Control of density in Zr2Hf2C3N (R-3m) by biaxial strain in the (0001) plane

We seek the biaxial strain in the (0001) plane for which the calculated density of Zr2Hf2C3N (R-3m) equals 10.11 g/cm³ within 0.02 g/cm³. All runs use SevenNet-l3i5 in SevenNet. Calculations are available only at the following settings: -3.6, -2.4, -1.2 and 0 %.

The search starts at 0 %. The result there is 9.63 g/cm³. The current value is too low, and stretching a crystal usually lowers its density. Accordingly, −1.2 % is chosen next. It gives 9.78 g/cm³. A straight line through the last two runs reaches the target at about −3.8 %. The nearest available setting is −3.6 %, which gives 10.10 g/cm³. This meets the target of 10.11 g/cm³ within the tolerance. The search is complete.